We are looking for a crystal among 12 crystals that contain thallium whose mean nearest-neighbour distance is 1.8343 Å, give or take 0.0400 Å. Each candidate is calculated separately with PBEsol in GPAW.

We already know the mean atomic mass of all candidates. Here it is:

```json
[
  {"candidate": "Tl2HgBiF6", "structure": "Fm-3m", "mean atomic mass (u)": 93},
  {"candidate": "TlPF6", "structure": "R-3m", "mean atomic mass (u)": 44},
  {"candidate": "MnTlF3", "structure": "cubic perovskite", "mean atomic mass (u)": 63},
  {"candidate": "InTlAsBr", "structure": "Fmmm", "mean atomic mass (u)": 119},
  {"candidate": "AlTlCu", "structure": "Fmmm", "mean atomic mass (u)": 98},
  {"candidate": "Tl2PBr", "structure": "P4/mmm", "mean atomic mass (u)": 130},
  {"candidate": "TlFe2", "structure": "Cmmm", "mean atomic mass (u)": 105},
  {"candidate": "CsTlF2", "structure": "P4/mmm", "mean atomic mass (u)": 94},
  {"candidate": "CaLiTl2", "structure": "F-43m", "mean atomic mass (u)": 114},
  {"candidate": "TlCuF4", "structure": "R-3m", "mean atomic mass (u)": 57},
  {"candidate": "CsTlP2S6", "structure": "Imm2", "mean atomic mass (u)": 59},
  {"candidate": "TlAuPd2", "structure": "P4_2/mmc", "mean atomic mass (u)": 154}
]
```

Within crystals that contain thallium, earlier results link the two properties. Crystals with a higher mean atomic mass mostly have a larger mean nearest-neighbour distance, and we pick the next candidate with this in mind.

We start with InTlAsBr, which gives 2.8472 Å. That is too high, so we move to a crystal with a lower mean atomic mass: TlCuF4, at 57 u. It gives 2.0991 Å. The value is above the target, so we go to a lower mean atomic mass. TlPF6, with 44 u, gives 1.8155 Å. That matches the target within the tolerance, and the search ends with this crystal.